## Matching a target band gap within crystals of space group R-3c that contain fluorine

The search covers 8 crystals of space group R-3c that contain fluorine for a band gap of 7.86 eV, within 0.20 eV. Each candidate is run separately with PBEsol in VASP.

Earlier calculations give the formation energy of each candidate:

| candidate | formation energy (eV/atom) |
|---|---|
| Cu2F3 | -1.263 |
| Ag2F3 | -0.995 |
| AlF3 | -3.583 |
| VF3 | -2.868 |
| RhF3 | -1.530 |
| KBe2BO3F2 | -2.883 |
| InF3 | -2.504 |
| Na2F3 | -2.017 |

Since a higher formation energy has mostly meant a smaller band gap for crystals of space group R-3c that contain fluorine in earlier results, the next candidate is picked by its formation energy.

Starting with VF3, the calculated band gap is 0.00 eV. To go up, the next choice is AlF3, whose formation energy of -3.583 eV/atom is lower. It gives 7.78 eV. This is the crystal that was wanted, and the search ends.